### AlP (zinc blende): thickness of a film with (110) faces required for a given band gap

At which thickness of a film with (110) faces does the band gap of AlP (zinc blende) come to 1.48 eV, within 0.04 eV? This is determined by calculations with r2SCAN in VASP. Relaxation of the structures had been done separately with PBEsol. Only 5.8, 9.7, 13.6 and 17.4 Å are available as settings for the runs.

The first run, at 13.6 Å, gives 1.36 eV.
This is too low, and the direction is not yet known. A second run at 5.8 Å gives 0.63 eV.
The last step went the wrong way. The next run is on the other side, at 17.4 Å, and gives 1.46 eV.
This is within tolerance of the target, and the search ends.